The task is to find the pressure at which La2O3 (P-3m1) has a change in volume per atom of -3.97 %, to within 0.30 %. The calculations use PET-MAD-S 1.6 in UPET 0.3.1. Only the settings 2.5, 5, 7.5 and 10 GPa are available for runs.

Starting at 7.5 GPa gives -5.90 %.
This is too low, and one run does not show which way to go. A second run at 2.5 GPa gives -2.26 %.
A straight line through the last two points hits the target at about 4.8 GPa. At 5 GPa, the closest available, we obtain -4.17 %.
This falls within the tolerance. The search is complete after three runs.